**Searching films that contain arsenic for a chosen density of states near the Fermi level**

We search 8 films that contain arsenic for one with a density of states near the Fermi level of 0.43 states/eV per atom, within 0.02 states/eV per atom. One candidate at a time is calculated with rev-vdW-DF2 in CP2K 2026.2.

From earlier calculations, the mean nearest-neighbour distance of every candidate is already known:

```
candidate	crystal structure	film	mean nearest-neighbour distance (Å)
Hf2Ge2SbAs(100)	–	8 Å, As at the surface	2.752
BaRh2As2(101)	I4/mmm	11.5 Å	2.615
BaRu2As2(101)	I4/mmm	11.8 Å	2.630
NiSi2AsP2(010)	–	11 Å, As at the surface	2.286
BaPdAs(11-20)	P-6m2	6.5 Å	2.778
Cu4SbAs(001)	–	12 Å, As at the surface	2.592
MoSiAs(001)	–	8 Å, As at the surface	2.635
Sc5In5As4N6(11-20)	–	8 Å, As at the surface	2.286
```

Earlier results for films that contain arsenic show that those with a larger mean nearest-neighbour distance mostly have a higher density of states near the Fermi level. This rule guides the choice of the next candidate.

Starting with MoSiAs(001), we obtain 0.83 states/eV per atom. The value exceeds the target, so a crystal with a smaller mean nearest-neighbour distance comes next. For NiSi2AsP2(010), with 2.286 Å, the result is 0.42 states/eV per atom. This crystal meets the target of 0.43 states/eV per atom within the tolerance. The search ends here, after two runs.